Search over biaxial strain in the (001) plane for the volume per atom of Zr2NiPtSi4 (Cmc2_1)

Question: at which biaxial strain in the (001) plane does the volume per atom of Zr2NiPtSi4 (Cmc2_1) reach 15.71 Å³, within 0.02 Å³? The answer is obtained from PBEsol calculations in VASP 6.6.1. Calculations are available only at 0, +0.75, +1.5 and +2.25 %.

The first run, at 0 %, gives 15.46 Å³.

The result is too low. The next setting, +1.5 %, was taken on the side indicated by the fact that stretching a crystal usually gives it more volume. It gave 15.72 Å³.

This satisfies the tolerance for the target value 15.71 Å³, and the search ends after two runs.

Exactly 15.71 Å³ corresponds, by interpolation between the runs, to about +1.442 %.